Calculations with PET-MAD-S 1.6, performed in UPET 0.3.1, are used to find the strain along [001] under uniaxial stress at which Zr3HfO8 (Amm2) has a volume per atom of 11.11 Å³, allowing a deviation of 0.02 Å³. Calculations are available only at the settings -4.5, -3, -1.5 and 0 %.

The search begins at 0 %, where the result is 11.25 Å³.

At this stage the value was too high. It is known that stretching a crystal usually gives it more volume. The search therefore turned to -1.5 %, and the result was 11.12 Å³. The result falls within the tolerance, which ends the search after two runs.